Finding the biaxial strain in the (001) plane that gives Na2Se (antifluorite) a chosen density

Our goal is a density of 2.506 g/cm³ for Na2Se (antifluorite), within 0.005 g/cm³, and the setting we can change is the biaxial strain in the (001) plane. We find it by running SevenNet-0 calculations in SevenNet 0.13.0. Only the following settings are open to us for calculations: 0, +1, +2 and +3 %. Any answer must come from one of these.

The search starts at 0 %, where the result is 2.540 g/cm³. At this point the result is too high. Here a basic fact helps us: stretching a crystal usually lowers its density. Following it, we choose +1 % for the next run and obtain 2.508 g/cm³. This is close enough to the target of 2.506 g/cm³, so the search ends after two runs.